Locating the strain along [100] under uniaxial stress at which Fe6CoNi2Pd (P4mm) reaches a target transverse strain

The target is a transverse strain of -0.6 % for Fe6CoNi2Pd (P4mm), with a tolerance of 0.1 %. We vary the strain along [100] under uniaxial stress and calculate each setting with PET-OMat-S in UPET 0.3.1. Only the settings -3, -1.5, +1.5 and +3 % can be computed, and the search is restricted to these values.

We start at +3 % and obtain -1.1 %. The result so far is too low, and a crystal that is stretched in one direction usually shrinks across it. On that basis the search continues with -1.5 %, which returns 0.6 %. A straight line through the last two runs reaches the target at about +1.7 %. The nearest available setting is +1.5 %, which gives -0.6 %. That is close enough to the target of -0.6 %, and the search stops after three runs.